**A target band gap among crystals that contain calcium**

Which of 11 crystals that contain calcium has a band gap of 1.8 eV, within 0.2 eV? The band gap is calculated for one candidate at a time, with HSE06 in VASP. The geometries come from an earlier relaxation with PBEsol.

Each candidate's mean atomic mass is known beforehand, as listed below.

```
candidate     structure  mean atomic mass (u)
Ca2ZnN2          I4/mmm                  34.7
Ca2MgS3            Immm                  33.4
Ca2TiSnO6         Fm-3m                  34.3
SrCa2P2O8          R-3m                  27.5
Ca3ZnF8            Cmmm                  28.1
SrCaMg4Sb4         P2/m                  71.2
BaCaMg4As4         P2/m                  57.4
Ca3SbPO8            R3m                  30.8
CaBe2P2           P-3m1                  24.0
CaZrTiPbO6         Aem2                  48.2
Ca4ZrHf3Te12        P-1                 115.9
```

In crystals that contain calcium, the mean atomic mass and the band gap mostly move in opposite directions, as earlier results show. Those with a higher mean atomic mass thus tend to have a smaller band gap. This guided the search. SrCaMg4Sb4 is calculated first. Its band gap comes out as 1.4 eV. The value is too low. The search moves to a lower mean atomic mass. CaZrTiPbO6, with 48.2 u, gives 4.1 eV. From the last two results, a linear estimate gives a mean atomic mass of about 67.8 u. The next candidate is BaCaMg4As4, with 57.4 u. It gives 1.8 eV. The crystal meets the condition. The search took three runs.